I want the pressure at which Na3Hg (Fm-3m) has a mean nearest-neighbour distance of 3.1944 Å, to within 0.0100 Å. The runs are PBEsol calculations in VASP. The settings available to me are 0, 1.5, 3, 4.5 and 6 GPa, and no others.

Run 1, at 0 GPa, gives 3.2847 Å. The last result is too high, and pressure usually brings the atoms closer together. I therefore chose 3 GPa as the next setting. Result: 3.1260 Å. Taking the last two points as a straight line puts the target at roughly 1.7 GPa, so I go to 1.5 GPa, the nearest setting. It gives 3.1914 Å. Close enough to 3.1944 Å. I stop the search after three runs.